## A search among crystals of space group Imma that contain oxygen for a prescribed volume per atom

The question addressed here is which of 11 crystals of space group Imma that contain oxygen has a volume per atom of 10.79 Å³, within 0.20 Å³. The volume per atom is calculated with PBEsol in VASP, one candidate at a time. The table below lists the candidates together with their mean atomic masses, which are already known.

```
candidate  mean atomic mass (u)
Mg3SiO                    23.40
LiCo2O4                   26.97
BaLiCuO2                  47.96
BaPbO3                    78.51
ZnNi2O4                   35.25
Mg2SiO4                   20.10
NbO2                      41.63
CdAl2O4                   32.91
BaZrTi2O7                 39.66
BaZrSi2O7                 36.07
BaHfGe2O7                 52.10
```

For crystals of space group Imma that contain oxygen, earlier results indicate that the volume per atom is mostly larger where the mean atomic mass is higher. The choice of the next candidate follows this. The first crystal calculated is BaHfGe2O7, with the result 11.66 Å³. As the value exceeds the target, the next candidate is chosen with a lower mean atomic mass. This is BaLiCuO2 (47.96 u), which yields 15.79 Å³. For BaLiCuO2, the result deviates further from the target, which the rule of thumb does not predict. Factors other than the mean atomic mass evidently contribute, and the search continues. Since the value is too high, a candidate with a lower mean atomic mass follows, namely Mg2SiO4 with 20.10 u. The calculation gives 9.66 Å³. A straight line through the last two results puts the target at a mean atomic mass of about 25.24 u. Of the remaining candidates, LiCo2O4 comes nearest (26.97 u), and it gives 8.96 Å³. The result for LiCo2O4 does not follow the rule of thumb, as it moved away from the target. The mean atomic mass is therefore not all that matters, and the search is continued. Since the value is too low, a candidate with a higher mean atomic mass follows, namely BaZrSi2O7 with 36.07 u. The calculation gives 10.74 Å³. This crystal is the one looked for, and no further candidates need to be examined.